**Tuning the band gap of GeO2 (rutile) through the strain along [100] under uniaxial stress**

My goal was a band gap of 3.029 eV for GeO2 (rutile), within 0.002 eV, by adjusting the strain along [100] under uniaxial stress. I did the calculations in VASP at the G0W0@PBE level. Before these calculations I had relaxed the crystal structures with PBE. Any run I do has to be at one of -1.6, -0.8, 0, +0.8 and +1.6 %, as no other settings are possible.

The first calculation was at +1.6 %. It came out at 3.023 eV. The value from my first run was too low, and that run had used the last setting available in that direction. That left one side only, so I tried +0.8 % and got 3.029 eV. This is close enough to 3.029 eV, and the search ended with that run.